For SnO2 (rutile), the aim is to locate the uniaxial strain along x at which the volume per atom equals 11.95 Å³ within 0.02 Å³. The runs below were done with PBEsol in the unnamed code. Calculations for this entry are available only at -3, -2.4, -1.8, -1.2, -0.6 and 0 %.

At −1.2 %, the starting point, the calculation yields 12.03 Å³. Given that stretching a crystal usually gives it more volume, a result that is too high calls for a move toward −2.4 %. The run there gives 11.88 Å³. A straight line through the last two runs reaches the target at about −1.84 %. The nearest available setting is −1.8 %, which gives 11.96 Å³. This result lies within the tolerance, and the search ends.